At what pressure does AlGaIn2O6 (P-6m2) reach a lattice parameter c of 11.909 Å, to within 0.010 Å? Calculations with PBE in Quantum ESPRESSO 7.5 can settle this. The settings available are 0, 3, 6 and 9 GPa. No other values can be run.

I started at 0 GPa, which gives 12.103 Å. The value so far is too high. Since pressure usually shortens the lattice parameters, the next setting to try is 6 GPa, and that gives 11.971 Å.

Fitting a straight line to the last two runs suggests 8.8 GPa. The closest setting on offer is 9 GPa, and the result is 11.911 Å. That meets the target within the tolerance, and the search ends here.